Data on GaS (single layer): biaxial strain in its plane and the resulting film height

The aim is to find the biaxial strain in its plane at which the film height of GaS (single layer) reaches 4.54 Å, to within 0.01 Å. The film height is calculated with PET-OMat-S in UPET. Calculations are available only at the following settings: -1.2, 0, +1.2 and +2.4 %.

The search begins at 0 %, which gives 4.62 Å. Too high so far. To find out which way to move, a second run is made at +1.2 %, and it yields 4.58 Å.

A straight line through the last two runs reaches the target at about +2.4 %. The nearest available setting is +2.4 %, which gives 4.54 Å. This value is acceptable, being within the tolerance, and the search concludes with three runs in all.